We seek, among 13 crystals of three elements, a crystal whose shear modulus equals 22 GPa to within 4 GPa. Each candidate is computed in turn with PET-MAD-S 1.6 in UPET 0.3.1. The table below lists the volume per atom of each candidate, known from earlier calculations.

| candidate | structure | volume per atom (Å³) |
|---|---|---|
| ZnRuP2 | R3m | 18.7 |
| W2MoN3 | R3 | 11.8 |
| TaSi4C5 | Imm2 | 11.1 |
| Ca3NF3 | Pm-3m | 15.7 |
| In6PN5 | P3m1 | 17.0 |
| SrPbCl4 | R-3m | 28.6 |
| TiAl6W | C2/m | 15.1 |
| Ca3PI3 | Pm-3m | 33.6 |
| TiNbSi2 | R-3m | 16.4 |
| AlGa5N6 | Cm | 11.2 |
| GaGeSn2 | Cm | 23.0 |
| ZrHfSi2 | P2_1/m | 17.3 |
| Hf4TiC5 | C2/m | 12.1 |

Among crystals of three elements, a larger volume per atom has mostly gone with a lower shear modulus in earlier results. The choice of candidates follows this trend. We begin with AlGa5N6, obtaining 113 GPa. A larger volume per atom is needed, and GaGeSn2 (23.0 Å³) is calculated next, returning 22 GPa. With this, the crystal sought is found after two runs.